Our task is to locate the pressure that brings the band gap of Bi2Se3 (Pnma) to 0.98 eV, within 0.01 eV, by means of r2SCAN+rVV10 calculations in VASP 6.6.1. It should be mentioned that the crystal structures had been relaxed with LDA before these values were calculated. The admissible settings for a run are 0, 1.5, 3 and 6 GPa. No other values can be treated.

A first calculation at 0 GPa gives a value of 1.12 eV.

The first run was made at the extreme setting, and the value obtained is too high. Only settings on one side remain, so 3 GPa is taken next. It gives 0.96 eV.

The target lies between the results at 0 GPa and 3 GPa. We therefore try 1.5 GPa, which lies between them, and obtain 1.02 eV.

Between the neighbouring settings 1.5 GPa and 3 GPa the result passes through the target value 0.98 eV, but neither setting brings it within the tolerance. The best available choice is 3 GPa, which gives 0.96 eV. A linear estimate between the two results places the target near 2.5 GPa.